Among 12 crystals that contain titanium, we want the one that reaches a longitudinal speed of sound of 7.5 km/s, within 0.2 km/s. We compute the longitudinal speed of sound with PET-OMAD-S in UPET, one crystal after another.

We start with what we have, the mean atomic mass of every candidate:

```
candidate       structure  mean atomic mass (u)
Ti4PdPt3Si3Sn         R3m                 90.51
TiZnO3                R-3                 32.25
TiO2               P2_1/c                 26.62
TiSiC2               P3m1                 24.99
TiNbWSi6               P2                 54.79
TiV2B6               R-3m                 23.85
Ti4PdPt3Si2Sn2       Cmm2                 98.06
TiNbC2               P2/m                 41.20
Hf3TiC4             Pm-3m                 78.92
TiPdSi               Pnma                 60.79
Hf3Ti2Si3        P6_3/mcm                 89.43
TiCu6Mo              Pmm2                 65.64
```

For crystals that contain titanium, earlier results tell us something useful: when the mean atomic mass is higher, the longitudinal speed of sound is mostly lower. So we let the mean atomic mass steer the search.

We start with TiCu6Mo, and its longitudinal speed of sound comes out at 5.3 km/s. Since we're below the target, we try TiZnO3, with its lower mean atomic mass of 32.25 u. It gives 7.0 km/s. That lands too low. We choose TiSiC2, which has a lower mean atomic mass of 24.99 u, and get 8.9 km/s. A straight line through the last two results aims at a mean atomic mass near 30.34 u. So we run TiO2, whose mean atomic mass of 26.62 u is the closest left, and get 8.5 km/s. So here is where the search ends. The results so far and the rule we follow put the mean atomic mass we want between 26.62 u and 32.25 u, but none of the untried candidates falls in that window. The closest we get is TiZnO3's, at 7.0 km/s.